The target is a maximum zone-centre vibration frequency of 193.8 cm⁻¹ for YAg (CsCl type), with a tolerance of 3.0 cm⁻¹. The setting varied is the share of Y replaced by Sc. Each run uses PBEsol in VASP 6.6.1. Only the settings 0, 25, 50, 75 and 100 % were available for the runs.

At 0 %, the calculation yields 151.0 cm⁻¹. Since the first setting lies at one end of the range, a result that is too low leaves only one side open. The search moves to 25 %. This run gives 164.9 cm⁻¹. A straight line through the last two runs reaches the target at about 77 %. The nearest available setting is 75 %. It gives 195.6 cm⁻¹. This is close enough to the target value of 193.8 cm⁻¹. The search therefore ends.